The target is an elastic constant C12 of 119.3 GPa, within 4.0 GPa. There are 9 crystals of space group I4/mmm to choose from. Candidates are calculated one by one, using PET-OMat-S in UPET. The table below shows the mean nearest-neighbour distance for each candidate. These values come from earlier calculations.

| candidate | mean nearest-neighbour distance (Å) |
|---|---|
| BaMnPb2 | 3.1463 |
| SrMnPb2 | 3.0875 |
| CaMnPb2 | 3.0864 |
| CsHf2P2 | 2.8719 |
| TaAl2Pt | 2.8213 |
| Ta2Nb2C3 | 2.1841 |
| ScAl8Co4 | 2.5278 |
| In4Cu3 | 2.7857 |
| YAl8Ni4 | 2.5755 |

Earlier results cover crystals of space group I4/mmm. In them, the elastic constant C12 is mostly lower where the mean nearest-neighbour distance is larger. This helps decide which candidate to try.

CsHf2P2 is calculated first. The result is 57.2 GPa.

Too low. The next candidate needs a smaller mean nearest-neighbour distance. That is ScAl8Co4, at 2.5278 Å. Its result is 69.9 GPa.

The value falls short. So the search moves to a smaller mean nearest-neighbour distance. Next is Ta2Nb2C3, with 2.1841 Å. It yields 129.8 GPa.

The search ends here without a match. The results so far and the guiding rule place the wanted mean nearest-neighbour distance between 2.1841 Å and 2.5278 Å. No untried candidate falls in that range. The closest result came from Ta2Nb2C3, with 129.8 GPa.